Among 8 films with (110) faces, one with a maximum atomic spin moment of 4.02 μB (tolerance 0.03 μB) is sought. Candidates are calculated one after the other with LDA (VWN) in FLEUR. The crystal structures used here had been relaxed beforehand with PBE.

Previous calculations have established the density of states near the Fermi level of each candidate. These values are collected here.

```
candidate	crystal structure	film	DOS within 0.2 eV of the Fermi level (states/eV per atom)
Fe2NiRu(110)	P4/mmm	6.3 Å	1.86
FeCo(110)	CsCl type	12.1 Å	0.75
MnBiSb3(110)	–	8 Å, Bi at the surface	0.66
FeRu(110)	CsCl type	10.5 Å	1.50
MnAlAu2(110)	Heusler	6.8 Å	0.51
NiPt(110)	P4/mmm	7.7 Å	1.77
MnSb4(110)	–	8 Å, Sb at the surface	0.59
MnFeNi2(110)	Pmmm	8.3 Å	0.88
```

Earlier results for films with (110) faces show that those with a higher density of states near the Fermi level mostly have a smaller maximum atomic spin moment. This guides the choice of the next candidate.

For MnBiSb3(110), the first crystal calculated, the result is 3.46 μB. The result lies below the target. We therefore move to a lower density of states near the Fermi level and calculate MnAlAu2(110) (0.51 states/eV per atom), which yields 4.02 μB. The search is complete after two runs, with this crystal as the result.